The aim is to find the strain along [100] under uniaxial stress giving TiNiSiGe (Pm) a mean nearest-neighbour distance of 2.421 Å, accurate to 0.001 Å. Each run is a PBEsol calculation in GPAW 26.7.0. Only the settings 0, +1, +2 and +3 % are available for runs.

The first run, at 0 %, gives 2.413 Å. The current value is too low. It is known that stretching a crystal usually moves its atoms apart, so +2 % is the sensible next step. The run at +2 % gives 2.427 Å. Drawing a straight line through the last two results puts the target at roughly +1.1 %. We therefore run at +1 %, the closest setting available, and get 2.421 Å. This meets the target of 2.421 Å within the tolerance, so no further runs are needed.